This entry seeks the pressure at which Si3Sn4C9 (P3m1) has a change in volume per atom of −4.5 %. A deviation of 0.3 % is accepted. The runs use rVV10 in the unnamed plane-wave code. The permitted settings are 2, 4, 6 and 8 GPa. Runs at other settings are not possible.

At 2 GPa the result is −2.6 %. The opening run used the extreme setting at one end. Its value lay above the target. The remaining candidates all lie on one side of it. Of these, 4 GPa comes next. It yields −4.7 %. The result matches the target of −4.5 % within the tolerance. The search stops after two runs. Interpolating between the runs gives about 3.81 GPa for exactly −4.5 %.